At which biaxial strain in the (100) plane does the volume per atom of FeAs4 (C2/c) reach 18.775 Å³, within 0.050 Å³? We answer this with SevenNet-l3i5 calculations in SevenNet. The choice of setting is limited to 0, +1.5, +3 and +4.5 %.

The search begins at 0 %, which gives 18.657 Å³. The value so far is too low. Since stretching a crystal usually gives it more volume, the next setting is +1.5 %. It gives 18.916 Å³. Between 0 % and +1.5 % there is no further setting to try. Their results enclose 18.775 Å³, yet neither is within the tolerance. The closer one is 0 %, at 18.657 Å³. A linear estimate places the target near +0.7 %.